Among 12 crystals that contain nitrogen, the aim was to find one with a longitudinal speed of sound of 5.29 km/s within 0.10 km/s. The longitudinal speed of sound was calculated for one candidate at a time with PET-MAD-S 1.6 in UPET 0.3.1.

The following table gives the mean atomic mass of each candidate, which was available beforehand.

```
candidate,structure,mean atomic mass (u)
Al2Ga4In2As5N3,Pm,61
TiMoN2,P-6m2,43
In2PN,Pmc2_1,69
AlInSbN,R3m,69
Nb2AlN3,C2/m,42
Si5PbN8,Pm,33
Au4IN,I-4m2,155
Ge3Sn3N8,Imm2,49
HfTiNb2N4,Pmm2,59
ZrHf4CN4,Imm2,87
TaNb2N3,R32,68
Sc5InN6,Cm,35
```

Earlier results for crystals that contain nitrogen had shown a tendency for those with a higher mean atomic mass to have a lower longitudinal speed of sound, and the search made use of this.

For AlInSbN, the first crystal calculated, the result was 4.39 km/s. The next candidate, Ge3Sn3N8, was chosen for its lower mean atomic mass of 49 u, because the previous value was too low. It gave 7.18 km/s. A straight line through the last two results placed the target at a mean atomic mass of about 63 u. Of the remaining candidates, Al2Ga4In2As5N3 came closest (61 u) and gave 5.25 km/s. This crystal met the requirement, and the search ended after three runs.